**Ni2Pt2Si3Ge (Pm): the biaxial strain in the (100) plane for a given mean nearest-neighbour distance**

This search looks for the biaxial strain in the (100) plane that gives Ni2Pt2Si3Ge (Pm) a mean nearest-neighbour distance of 2.362 Å ± 0.001 Å. The runs are made with PBE in VASP. The available settings are limited to -1.6, -0.8, 0, +0.8 and +1.6 %.

A first calculation at 0 % yields 2.371 Å. So far the value is too high. It is known that stretching a crystal usually moves its atoms apart. This points to -1.6 % as the next setting. The result is 2.362 Å. This is within the tolerance of the target. The search ends with two runs in total.